This search looks for the biaxial strain in the (001) plane at which Cd4TeSe2S (Pm) has a volume per atom of 29.360 Å³, within 0.050 Å³. Each run uses r2SCAN in VASP 6.6.1. Runs are available only at -2, -1, 0, +1 and +2 %.

The first setting is 0 %. It gives 29.489 Å³.
So far the result is too high. Because stretching a crystal usually gives it more volume, the search moved to -1 %. That run gave 29.224 Å³.
No available setting reaches 29.360 Å³ within the tolerance. The bracketing neighbours are -1 % and 0 %. The closest result is 29.489 Å³, from 0 %. A straight line through both results crosses the target at roughly -0.5 %.